I need the biaxial strain in the (10-10) plane at which AlNi2Ag (P3m1) has a density of 7.64 g/cm³, with a tolerance of 0.01 g/cm³. To find it I ran EAM calculations in LAMMPS at several settings. Only the following settings can be run: -3.6, -2.4, -1.2 and 0 %.

Starting point: 0 %, with a result of 7.39 g/cm³.
It is known that stretching a crystal usually lowers its density. The value I have is too low, so I stepped to -1.2 % on the appropriate side and obtained 7.47 g/cm³.
From the last two runs, a linear estimate points to about -3.7 %, so I chose -3.6 % as the nearest available setting. It gives 7.64 g/cm³.
This is close enough to the target of 7.64 g/cm³, and the search ends after three runs.